Targeting a prescribed volume per atom of CeN (rock salt) via the biaxial strain in the (111) plane

For CeN (rock salt), the biaxial strain in the (111) plane required for a volume per atom of 16.818 Å³ within 0.020 Å³ is located by successive LAK runs in VASP. Calculations are available only at the following settings: -1, -0.5, 0, +0.5 and +1 %.

An initial run at 0 % gives 16.611 Å³. The current value is too low. Since stretching a crystal usually gives it more volume, the next run uses +0.5 % and gives 16.715 Å³.

Taking the last two results as linear gives about +1.00 % for the target. The nearest available setting is +1 %, with 16.821 Å³. This lies within the tolerance, and the search ends.